### Searching crystals of three elements for a chosen transverse speed of sound

We searched 14 crystals of three elements for one with a transverse speed of sound of 4.19 km/s, within 0.10 km/s, computing the transverse speed of sound of each candidate in turn with r2SCAN in VASP.

The mean nearest-neighbour distance of every candidate is available from earlier calculations and is collected here.

\begin{tabular}{lrr}
\hline
candidate & structure & mean nearest-neighbour distance (Å) \\
\hline
Al2InP3 & P3m1 & 2.39 \\
Si6GeSn & R3m & 2.41 \\
Ga4SbP3 & Amm2 & 2.40 \\
BaCu2S2 & I4/mmm & 2.57 \\
CdHg4Se5 & Imm2 & 2.67 \\
K4CdAs2 & R-3m & 3.00 \\
Hg6TeS5 & P31m & 2.59 \\
BaTiO3 & cubic perovskite & 2.16 \\
HfNiSi & half-Heusler & 2.49 \\
Ga3SbAs2 & I-4m2 & 2.50 \\
Y3AlP4 & Pm-3m & 2.79 \\
Hf3VC4 & Pm-3m & 2.27 \\
Sr4H7F & P-43m & 2.53 \\
Pb4TeS3 & Pm-3m & 3.07 \\
\hline
\end{tabular}

In earlier results for crystals of three elements, the transverse speed of sound was mostly lower where the mean nearest-neighbour distance was larger. The search uses this as a guide. Starting with Al2InP3, we obtain 3.71 km/s. The result is under the target, so the next choice was Hf3VC4, with its smaller mean nearest-neighbour distance of 2.27 Å. It gives 4.17 km/s. The result falls within the tolerance, so this is the crystal the search was looking for.